ZrSiC2 (P6_3mc): the biaxial strain in the (0001) plane that gives a wanted band gap

Using GPAW and LDA, we sought the biaxial strain in the (0001) plane at which the band gap of ZrSiC2 (P6_3mc) comes to 0.763 eV, with a tolerance of 0.007 eV. All crystal structures had been relaxed with PBE before these calculations. The possible settings are -0.75, 0, +0.75 and +1.5 %, and no others.

At 0 %, the starting value is 0.783 eV.

This exceeds the target, but a single run cannot show the direction. At +1.5 %, the second run yields 0.855 eV.

A straight line through the last two runs reaches the target near -0.42 %. The nearest available setting, -0.75 %, gives 0.750 eV.

Between the neighbouring settings -0.75 % and 0 % the result passes 0.763 eV, but neither lies within tolerance. The best available is -0.75 %, giving 0.750 eV. A linear estimate places the target at about -0.45 %.